### Tuning the strain normal to the plane of Si4SnC5 (Imm2) through the biaxial strain in the (001) plane

The task is to find the biaxial strain in the (001) plane at which Si4SnC5 (Imm2) has a strain normal to the plane of 0.78 %, within 0.08 %. Calculations with PBEsol, run in ABINIT 10.8.3, provide the answer. The available runs cover -1, -0.5, +0.5 and +1 % and nothing in between.

A first run at +1 % returns −0.76 %.

So far the result is too low, and a crystal that is stretched in a plane usually gets thinner across it. That points the search toward −0.5 %, where the value becomes 0.37 %.

Treating the change between the last two runs as linear, we expect the target near −1.04 %. The run at −1 %, the nearest available, gives 0.74 %.

The value meets the target of 0.78 % within the tolerance. The search is complete after three runs.